Among crystals of four elements, one crystal with the wanted band gap

This search covers 9 crystals of four elements. The target is a band gap of 0.8 eV, within 0.1 eV, calculated with PBE in CP2K for one candidate at a time. Before these calculations, the structures were relaxed with PBEsol, which is not the method used here.

For all candidates the mean atomic mass is known in advance, as listed here.

```
candidate            mean atomic mass (u)
Ca2TiSiO6 (Fm-3m)                   25.21
Al4GaSb2P3 (R3m)                    51.41
TaNb3Ga4O16 (I-42m)                 41.44
InNi2AgBi (P3m1)                   109.81
ScGaB2N4 (P-42m)                    24.04
YSc2InN4 (Cm)                       43.71
YAl2InN4 (P2/m)                     39.21
Li4Cu4As3P (Amm2)                   44.81
HfTiV2Si4 (Pm)                      55.07
```

Within crystals of four elements, earlier data show that crystals with a higher mean atomic mass mostly have a smaller band gap. This is used to direct the search.

The first candidate is TaNb3Ga4O16, whose band gap comes out as 1.8 eV. Since the result is too high, HfTiV2Si4 is chosen next for its higher mean atomic mass of 55.07 u. The result is 0.0 eV. From a straight line through the last two points, a mean atomic mass of about 49.01 u is expected to meet the target. Al4GaSb2P3 comes closest at 51.41 u and gives 0.0 eV. The result falls short of the target, so the search turns to a lower mean atomic mass. With YSc2InN4, whose mean atomic mass is 43.71 u, the value is 0.8 eV. The target is met by YSc2InN4, with a value of 0.8 eV.